Pressure as a control on the lattice parameter a of SiGePbC (P3m1)

For SiGePbC (P3m1), the goal is a lattice parameter a of 3.544 Å within 0.005 Å, and the pressure that gives it is sought through rev-vdW-DF2 calculations in VASP. Only the settings 0, 1.5, 3 and 6 GPa were available for the runs.

The search begins at 0 GPa, with a result of 3.602 Å. The value so far is too high. Since pressure usually shortens the lattice parameters, the next setting is 3 GPa, which gives 3.546 Å. That run, at 3 GPa, reaches 3.546 Å and so meets the target. In total, two runs were needed.